The biaxial strain in the (001) plane is varied until the calculated volume per atom of Ga2InAs3 (I-4m2) comes within 0.03 Å³ of 24.97 Å³. All runs use GFN1-xTB in tblite. Calculations can be carried out only at the following settings: -1.2, 0, +1.2 and +2.4 %.

Starting at 0 %, the calculation gives 24.52 Å³. At this stage the result was too low. It is known that stretching a crystal usually gives it more volume. Accordingly, the search moved to +2.4 %, where the calculated value was 24.95 Å³. As this is within the tolerance of the target value, no further runs were made. The search required two runs.